Screening crystals of space group Pm that contain palladium for a target longitudinal speed of sound

This search goes through 14 crystals of space group Pm that contain palladium one at a time, calculating the longitudinal speed of sound with PET-OMat-S in UPET, until one reaches 5.52 km/s within 0.06 km/s.

Below, for each candidate, is its mean atomic mass, which is known beforehand.

\begin{tabular}{lr}
\hline
candidate & mean atomic mass (u) \\
\hline
Ni3PdPt2SiGe2 & 94 \\
Ti2PdIrSi4 & 63 \\
Co2Pd2Si3Ge & 61 \\
Pd4SiGe3 & 84 \\
Pd3Pt2RuSi3 & 99 \\
V2Pd2Si3Ge & 59 \\
PdPtSiGe & 101 \\
Fe2Ni3Pd3 & 76 \\
Ni2Pd2SiGe3 & 72 \\
PdPtSi2 & 89 \\
CoPdPt2Si4 & 83 \\
PdRu3Ge4 & 88 \\
Co2PdPtGe4 & 89 \\
Fe3Co2Ni6Pd & 62 \\
\hline
\end{tabular}

The choice is steered by earlier results for crystals of space group Pm that contain palladium, in which mean atomic mass and longitudinal speed of sound mostly move in opposite directions, a higher mean atomic mass going with a lower longitudinal speed of sound.

Starting with PdRu3Ge4: 5.28 km/s. Below target, hence a candidate with a lower mean atomic mass: Pd4SiGe3, with 84 u, giving 4.64 km/s. Pd4SiGe3 does not follow the rule of thumb: its result is further from the target. Mean atomic mass alone is not enough to guide the choice, and we go on. As the result is below the target, the next candidate should have a lower mean atomic mass. V2Pd2Si3Ge, at 59 u, comes out at 5.96 km/s. The last two results, joined by a straight line, point to a mean atomic mass of about 67 u. Running Ti2PdIrSi4 (63 u), the nearest remaining, gives 5.28 km/s. A straight line through the last two results puts the target at a mean atomic mass of about 62 u. Of those left, Fe3Co2Ni6Pd (62 u) is nearest, and it gives 5.54 km/s. This crystal meets the target of 5.52 km/s, so no further candidates need checking.